# Which of the crystals that contain oxygen has the wanted mean nearest-neighbour distance

Which of 12 crystals that contain oxygen has a mean nearest-neighbour distance of 1.94 Å, within 0.02 Å? The mean nearest-neighbour distance is calculated with r2SCAN in VASP 6.6.1, one candidate at a time.

The mean atomic mass of each candidate is already known and is listed in the table below.

<table>
<tr><th>candidate</th><th>mean atomic mass (u)</th></tr>
<tr><td>IrWO5 (Amm2)</td><td>65.2</td></tr>
<tr><td>CaSc2FeO6 (R-3)</td><td>28.2</td></tr>
<tr><td>CaSnO3 (I4/mcm)</td><td>41.4</td></tr>
<tr><td>BaPbO3 (I4/mcm)</td><td>78.5</td></tr>
<tr><td>Hf2InCuO6 (R3)</td><td>63.1</td></tr>
<tr><td>ScGaO3 (R-3c)</td><td>32.5</td></tr>
<tr><td>ZrSiO4 (P2_12_12)</td><td>30.6</td></tr>
<tr><td>Mg6WSO12 (R-3)</td><td>27.7</td></tr>
<tr><td>LaGdO3 (P3m1)</td><td>68.8</td></tr>
<tr><td>CrWO6 (Imma)</td><td>41.5</td></tr>
<tr><td>Zn6Al3GaO12 (Cm)</td><td>33.4</td></tr>
<tr><td>WTeO6 (Cmmm)</td><td>50.9</td></tr>
</table>

For crystals that contain oxygen, previous results suggest a simple guide: where the mean atomic mass is higher, the mean nearest-neighbour distance is mostly larger as well. The candidates are picked with this in mind. First calculated is ScGaO3, and the result is 1.87 Å. Since the result lies below the target, we turn to a crystal with a higher mean atomic mass. This is CaSnO3, at 41.4 u, and it gives 2.13 Å. A straight line through the last two results puts the target at a mean atomic mass of about 34.9 u. Of the candidates left, Zn6Al3GaO12 comes nearest (33.4 u), and it gives 1.93 Å. With this result the search is complete, and this is the crystal that was looked for.